Which of 11 crystals that contain aluminium has a longitudinal speed of sound of 4.896 km/s, within 0.200 km/s? We calculate the longitudinal speed of sound one candidate at a time with SevenNet-l3i5+D3(BJ) in SevenNet 0.13.0. We already have the mean atomic mass for all candidates, as listed below.

```
candidate           mean atomic mass (u)
AlGaCu2O4 (P-3m1)                  35.97
KZr2AlO6 (Pmmm)                    34.45
Ca4Al6SO12 (I-43m)                 23.75
Al4SbAs3 (Cm)                      56.81
Al4GaP5 (I-4)                      33.25
Sc4AlN5 (I4/mmm)                   27.68
Al2GaIn3Sb6 (Cm)                   99.89
ScAl5N6 (R3)                       21.99
Y3AlGa2N6 (Cm)                     43.10
AlIn3P2O10 (P1)                    37.09
AlGa2InSb4 (Cm)                    96.04
```

Past results for crystals that contain aluminium point the way: a higher mean atomic mass has mostly come with a lower longitudinal speed of sound, and the choice follows from that.

The search begins with AlGaCu2O4. Its longitudinal speed of sound is 6.718 km/s.

The value lies above the target, and Al4SbAs3, whose mean atomic mass of 56.81 u is higher, is tried next. The result is 5.034 km/s.

This crystal meets the requirement, which finishes the search after two runs.